# Volume per atom of TaNbVCN2 (Amm2) as a function of biaxial strain in the (010) plane

At which biaxial strain in the (010) plane does the volume per atom of TaNbVCN2 (Amm2) come to 11.094 Å³? The answer is found by calculations with r2SCAN in VASP 6.6.1. A deviation of up to 0.040 Å³ is accepted. Calculations are restricted to the settings -3, -1.5, 0, +1.5 and +3 %.

A first calculation is made at 0 %. It returns 10.870 Å³. The value so far is too low. Since stretching a crystal usually gives it more volume, the next setting is taken from the side this points to. That setting is +1.5 %. It gives 11.091 Å³. The result matches the target of 11.094 Å³ within the tolerance. No further runs are needed.